**Search among crystals that contain carbon for a target Young's modulus**

To identify which of 9 crystals that contain carbon reaches a Young's modulus of 114.92 GPa, within 10.00 GPa, the candidates are calculated in turn with PET-OMat-S in UPET. Values of the volume per atom, obtained in earlier calculations, are given for each candidate in the following table.

| candidate | structure | volume per atom (Å³) |
|---|---|---|
| Ta5NbC2N4 | Cm | 11.8 |
| CrMo3CN3 | Pm | 9.8 |
| NbMnC | I-4m2 | 12.6 |
| Sc6InSnC2 | Fm-3m | 18.8 |
| Si2SnC5 | P3m1 | 11.0 |
| Hf5TaSi2C4 | P-3m1 | 14.3 |
| TiTaVC3 | P3m1 | 10.2 |
| Ti3V2C2N3 | R3m | 9.4 |
| SiGe8C | Imm2 | 20.8 |

Among crystals that contain carbon, a lower Young's modulus is mostly seen where the volume per atom is larger, according to earlier results. This guides the selection.

The first candidate is CrMo3CN3, for which a Young's modulus of 460.82 GPa is obtained. The value lies above the target. The next candidate, SiGe8C, has a larger volume per atom (20.8 Å³) and yields 118.95 GPa. This crystal matches the target of 114.92 GPa, and the search is stopped.